Which of the crystals of three elements has the wanted volume per atom

Which of 15 crystals of three elements gives a volume per atom of 21.308 Å³? We accept results within 0.600 Å³. Calculations use PW91 in SIESTA 5.4.2, one candidate at a time.

The mean atomic mass is already known for every candidate. It is listed below.

| candidate | mean atomic mass (u) |
|---|---|
| LaScO3 (Pnma) | 46.37 |
| Li18Si7Ge (P3m1) | 15.16 |
| HgPdP4 (Pc) | 71.82 |
| CsAgCl2 (P-3m1) | 77.92 |
| Al4As3P (Cm) | 45.46 |
| HfTi3Si4 (Pmn2_1) | 54.30 |
| HfTi3O8 (Cm) | 37.51 |
| YTaO4 (P2/c) | 55.64 |
| ScPtBi (half-Heusler) | 149.67 |
| MgZnO2 (C2) | 30.42 |
| Sc5In2N7 (I-4m2) | 39.46 |
| Al3Sb2As (I-4m2) | 66.56 |
| CuSbS2 (Pnma) | 62.36 |
| ZrTiO4 (R-3m) | 33.85 |
| TiAl2Cu (P4/mmm) | 41.34 |

Earlier results for crystals of three elements show a trend. Those with a higher mean atomic mass mostly have a larger volume per atom. We use this to guide the choice.

Candidate 1 is LaScO3. It gives 13.518 Å³.

Since the value is too low, we look for a higher mean atomic mass. CsAgCl2 has 77.92 u. It gives 30.400 Å³.

The last two results suggest, by a straight line, a mean atomic mass of about 60.93 u. Among those left, CuSbS2 is nearest with 62.36 u. It yields 21.700 Å³.

This crystal meets the target of 21.308 Å³ within the tolerance. We stop here, after three runs.